**Finding the biaxial strain in the (001) plane that gives Al2Ru (Fddd) a chosen volume per atom**

This search concerns Al2Ru (Fddd). We want its volume per atom to come to 14.10 Å³, within 0.04 Å³, by choosing the biaxial strain in the (001) plane. Each setting is calculated with optB86b-vdW in VASP 6.6.1. The runs are limited to -2, -1, 0, +1 and +2 %.

We start at 0 %. The result is 13.88 Å³. Our value is too low. It is known that stretching a crystal usually gives it more volume. This points to +1 % as the next setting. With +1 %, the value is 14.09 Å³. This result matches 14.10 Å³ within the tolerance. So the search is complete.